Finding the biaxial strain in the (001) plane at which ReWO6 (P4/mmm) reaches the wanted density

Goal: the biaxial strain in the (001) plane at which the density of ReWO6 (P4/mmm) reaches 7.29 g/cm³, within 0.02 g/cm³. Calculations with PBE in VASP 6.6.1 answer this. The available settings are limited to -3.6, -2.4, -1.2 and 0 %.

Starting at 0 % gives 6.97 g/cm³. The value so far is too low. Since stretching a crystal usually lowers its density, the next run used -1.2 %, which gave 7.13 g/cm³. A straight line through the last two results meets the target at about -2.4 %, so we run at the nearest available setting, -2.4 %, and get 7.29 g/cm³. That lies within tolerance of the target of 7.29 g/cm³. The search ends after three runs.